We seek a crystal among 11 crystals that contain silicon with a minimum direct gap of 2.7 eV, within 0.1 eV. The minimum direct gap is computed for one candidate at a time. The calculations use r2SCAN in VASP 6.6.1. A separate relaxation with PBEsol gave the crystal structures. The mean atomic mass is known for all candidates. The table gives it.

```
candidate         mean atomic mass (u)
ZnAl6SiN8 (Pm)                    23.0
SiGe2SnO8 (P2/m)                  35.0
ZnSiN2 (P3m1)                     30.4
SiO2 (P3_221)                     20.0
Zr3SiO8 (C2/m)                    35.8
SiGe5N8 (R-3m)                    35.9
Si5GeC6 (P3m1)                    23.8
SiGe (Cc)                         50.4
Si14GePb (P-42m)                  42.1
Ge2SiN4 (Cc)                      32.8
Si3GeSn2 (Imm2)                   65.7
```

We limit the rule to crystals that contain silicon. For these, earlier results show that a higher mean atomic mass mostly means a smaller minimum direct gap. The next candidate is chosen accordingly. The first candidate is Ge2SiN4. Its minimum direct gap comes out as 3.1 eV. The result lies above the target. So we move to a higher mean atomic mass. Zr3SiO8, with 35.8 u, gives 3.0 eV. A linear estimate asks for a mean atomic mass of about 44.8 u. Of the remaining crystals, Si14GePb is nearest, with 42.1 u. This gives 0.2 eV. Draw a straight line through the last two points. It meets the target near a mean atomic mass of 36.5 u. SiGe5N8 is closest, at 35.9 u, and yields 2.7 eV. This crystal meets the target of 2.7 eV. The search stops here.